Calculations with MACE-MPA-0 in MACE are used to locate the share of In replaced by Sc at which the density of GaInO3 (P6_3/mmc) reaches 4.983 g/cm³ to within 0.090 g/cm³. Runs are limited to 0, 25, 50, 75 and 100 %, and no intermediate settings are available.

The initial calculation at 25 % yields 6.028 g/cm³. Because this is above the target and one run cannot show the trend, a second run at 75 % is needed. It yields 5.192 g/cm³. Moving further in the same direction, to 100 %, is the next step, since the last one was right but insufficient. It gives 4.750 g/cm³. The settings 75 % and 100 % are neighbours, and their results bracket the target of 4.983 g/cm³. Neither result is within the tolerance, so no setting satisfies the search. The best available is 75 %, which gives 5.192 g/cm³, while a linear estimate places the target at about 87 %.